The search for a given ionisation energy among films that contain gallium

The aim is to identify which of 12 films that contain gallium has an ionisation energy of 6.507 eV, to within 0.060 eV. The ionisation energy is calculated with PBEsol in VASP 6.6.1, one candidate at a time.

The following table lists the mean nearest-neighbour distance of the candidates, taken from earlier calculations.

```
candidate,crystal structure,film,mean nearest-neighbour distance (Å)
AlGaInN3(001),P2_1,9.8 Å,1.9023
Ga3P2N(10-10),–,"10 Å, N at the surface",2.1275
Ga2In2Sb3P(11-20),–,"9 Å, P at the surface",2.5409
Sc3Ga2N5(001),C2/m,9.8 Å,2.0231
Ga2InCuO4(11-20),P-6m2,4.5 Å,1.8921
GaCuS2(11-20),P3m1,5.6 Å,2.2240
Sc2GaInO6(10-10),P-3m1,8.7 Å,2.0270
GaTlAsP(11-20),R3m,4.1 Å,2.3976
GaIn3Te4(100),I-42m,8.3 Å,2.8414
MgAlGaO4(11-20),R3m,4.7 Å,1.8280
Ga3As2P(10-10),P6_3mc,3.4 Å,2.3517
GaAlSb2(11-20),R3m,10.9 Å,2.6438
```

In selecting candidates, use is made of the observation, based on earlier results for films that contain gallium, that a larger mean nearest-neighbour distance is mostly associated with a lower ionisation energy. The search begins with Ga3P2N(10-10), for which the calculation gives 5.029 eV. The result is below the target, which points to a crystal with a smaller mean nearest-neighbour distance. For MgAlGaO4(11-20), with a mean nearest-neighbour distance of 1.8280 Å, the value obtained is 6.500 eV. With this result, the crystal sought has been found, the target of 6.507 eV having been met after two runs.